To find which of 11 crystals that contain boron reaches a formation energy of −0.1942 eV/atom (within 0.0400 eV/atom), candidates were run one by one with RPA@r2SCAN in VASP. Structures used here had been relaxed beforehand with HSE06.

Known values of mean atomic mass for all candidates are given in the following table.

```
candidate       mean atomic mass (u)
Ga3BN4 (P-43m)                    35
InBN2 (R3m)                       38
B2SbAs (Cm)                       55
GaB3N4 (P-43m)                    20
ScBN2 (R3m)                       21
LiAgB2S4 (I-4)                    33
LiAgB2O4 (I-4)                    25
B4AsN3 (P-43m)                    20
GaBAsP (Pmm2)                     47
B4As3P (Cm)                       37
B4AsP3 (Cm)                       26
```

Among crystals that contain boron, a higher mean atomic mass has mostly gone with a higher formation energy in earlier results, and the search uses this as a guide.

The first candidate is B4AsN3, and its formation energy comes out as −0.3006 eV/atom.

The value is below target. A higher mean atomic mass should help, so ScBN2 (mean atomic mass 21 u) was run next and gives −0.6600 eV/atom.

The result for ScBN2 moved away from the target, against the rule of thumb, so mean atomic mass is not all that counts. The search continues. With the result too low, the search moves to LiAgB2S4, whose mean atomic mass is 33 u, a higher value. It yields −0.7266 eV/atom.

Against expectation, LiAgB2S4 lands further from the target. Mean atomic mass alone does not decide the outcome, and the search goes on. Since the result falls short, GaBAsP is chosen for its higher mean atomic mass of 47 u. Result: −0.1875 eV/atom.

That matches the target of −0.1942 eV/atom, and the search ends after four runs.